# Finding the pressure that gives CO2 (Cmce) a chosen effective electron mass

Our goal is an effective electron mass of 1.064 mₑ for CO2 (Cmce), within 0.020 mₑ, and the setting we can change is the pressure. We find it by running EV93 calculations in VASP 6.6.1. The crystal structures used here were relaxed beforehand with a different method, HSE06+D3. Before we look for an answer, keep in mind that calculations can only be run at a fixed set of settings, namely 0, 0.5, 1 and 2 GPa.

To start, we run the calculation at 0 GPa. It gives 0.738 mₑ. With 1 GPa, the next run gives 0.754 mₑ. We chose this setting because the first run, made at one end of the range, gave a value that was too low, which leaves only the settings on one side. The last step went the right way but not far enough, so the next run is at 2 GPa, further on. It gives 1.059 mₑ. We have reached 1.064 mₑ within the tolerance, and the search ends here.

The following table gathers the runs we have just walked through, from first to last.

| pressure (GPa) | electron mass (mₑ) |
|---|---|
| 0 | 0.738 |
| 1 | 0.754 |
| 2 | 1.059 |